Tuning the strain normal to the plane of Zr2CN (P4/mmm) by biaxial strain in the (001) plane

This search varies the biaxial strain in the (001) plane for Zr2CN (P4/mmm). The target is a strain normal to the plane of 0.629 %, give or take 0.100 %. The calculations use SevenNet-l3i5 in SevenNet 0.13.0. We can run at -2.4, -1.2, +1.2 and +2.4 %. No other settings are possible.

We start at +1.2 %. The result is -0.630 %. The current value is too low. The next setting follows from physics, because a crystal that is stretched in a plane usually gets thinner across it. We choose -2.4 %. It yields 1.345 %.

By a linear estimate, the target lies at about -1.1 %. The next run is at -1.2 %, the nearest available setting. It yields 0.662 %. The result lies within the tolerance. No further runs are needed.

All runs described above are listed here in order.

| strain (%) | normal strain (%) |
|---|---|
| 1.2 | -0.630 |
| -2.4 | 1.345 |
| -1.2 | 0.662 |